The aim is to find, among 11 crystals of space group Pmm2, one with a Fermi velocity of 4.795 ×10⁵ m/s, within 0.400 ×10⁵ m/s. Candidates are calculated one by one with HSE06 in the unnamed code. Structure relaxation was done separately, with r2SCAN, before these calculations.

Known values of mean atomic mass for the candidates:

| candidate | mean atomic mass (u) |
|---|---|
| VWSiC | 69 |
| TaNbCN | 75 |
| PtRhMo2 | 122 |
| HfNbN2 | 75 |
| TiNbN2 | 42 |
| Au3Pd | 174 |
| InAu3 | 176 |
| CuAu3 | 164 |
| NiPtMo2 | 111 |
| TiTaCN | 64 |
| AgAu3 | 175 |

Earlier results for crystals of space group Pmm2 show that those with a higher mean atomic mass mostly have a higher Fermi velocity. This guides the choice. Run 1 is Au3Pd. Its Fermi velocity is 9.161 ×10⁵ m/s. Too high. The next choice is PtRhMo2, whose mean atomic mass is lower at 122 u. It yields 6.451 ×10⁵ m/s. This is too high, so the next candidate has a lower mean atomic mass: NiPtMo2, with 111 u. It gives 4.754 ×10⁵ m/s. The target value 4.795 ×10⁵ m/s is met by this crystal, and the search stops.